Out of 10 crystals that contain indium, we wanted the one whose formation energy is -1.56 eV/atom, give or take 0.04 eV/atom. Each candidate was calculated in turn with PBEsol, using VASP.

We already have the mean nearest-neighbour distance of each candidate from previous calculations. They are:

| candidate | structure | mean nearest-neighbour distance (Å) |
|---|---|---|
| Mn2AlInCd2Cu2 | P4mm | 2.6909 |
| In2Ni4CuAg | Pm | 2.5560 |
| Sc2GaInSe6 | R3 | 2.6182 |
| ScAlGa3InN6 | Cm | 1.9491 |
| InCuAg | P-6m2 | 2.6489 |
| YSc3InN5 | I4mm | 2.2361 |
| In2Sb2Te4SeS | Imm2 | 2.9257 |
| AlIn2Sb2P | Imm2 | 2.6249 |
| In2SbAs | Pmn2_1 | 2.6808 |
| AlGaIn2As4 | Pmm2 | 2.5107 |

Earlier results for crystals that contain indium show that those with a larger mean nearest-neighbour distance mostly have a higher formation energy. That gives a sensible way to choose which candidate to try.

The first candidate is Mn2AlInCd2Cu2, and its formation energy comes out at 0.08 eV/atom.

That is too high, so the next candidate should have a smaller mean nearest-neighbour distance: YSc3InN5, with a mean nearest-neighbour distance of 2.2361 Å. It gives -1.54 eV/atom.

This is close enough to the target of -1.56 eV/atom, so the search ends here, after two runs.